Among 13 crystals that contain antimony, we look for a mean nearest-neighbour distance of 2.685 Å, allowing a tolerance of 0.040 Å. The mean nearest-neighbour distance is computed with PBE+D4 in VASP 6.6.1, one candidate at a time. Each candidate's mean atomic mass is available beforehand and is shown below.

```
candidate	structure	mean atomic mass (u)
BiSb	rock salt	165.4
Sr2AlSbO6	Fm-3m	42.0
Sb2Te3	R-3m	125.3
Ga2In2SbP3	Amm2	73.0
Sb6Te5Se	P3m1	120.6
BiSb	NiAs type	165.4
BiSb	P2/m	165.4
BiSb	zinc blende	165.4
Bi2Sb4Te5Se	P3m1	135.2
AlIn2Sb3	P3m1	103.7
In2SbAs	P-4m2	106.6
GaSb	zinc blende	95.7
NaSr3SbO6	R-3c	45.8
```

The choice of the next candidate follows a tendency seen in earlier results for crystals that contain antimony, where a higher mean atomic mass mostly goes with a larger mean nearest-neighbour distance.

Starting with BiSb (zinc blende), we obtain a mean nearest-neighbour distance of 3.044 Å. With the result above the target, we continue with Sb6Te5Se, whose mean atomic mass is lower at 120.6 u. It gives 2.999 Å. The value exceeds the target, so we turn to a lower mean atomic mass and calculate Ga2In2SbP3 (73.0 u), which yields 2.462 Å. A linear estimate from the last two results places the target near a mean atomic mass of 92.8 u. The closest remaining candidate is GaSb (95.7 u), which yields 2.646 Å. With this result, the crystal sought has been found, after four runs in total.